Pressure as a control on the density of Si2GeO6 (C222)

Goal: a density of 2.95 g/cm³ for Si2GeO6 (C222), within 0.01 g/cm³, by choice of pressure. The runs are done with rigid-ion Morse in LAMMPS. Only the settings 0, 3, 6 and 9 GPa are available for runs.

At 0 GPa, the first calculation yields 2.79 g/cm³. It is known that pressure raises the density. The value so far is too low, so the next run uses 6 GPa, with a result of 2.91 g/cm³.

From the last two runs, a linear estimate gives roughly 8.0 GPa. The nearest setting is 9 GPa, with a result of 2.97 g/cm³. The target of 2.95 g/cm³ falls between the results for 6 GPa and 9 GPa. These are neighbouring settings, and no setting between them is available. Neither result is close enough. The nearest is 9 GPa, with 2.97 g/cm³, and a straight line between the two results reaches the target at roughly 8.0 GPa.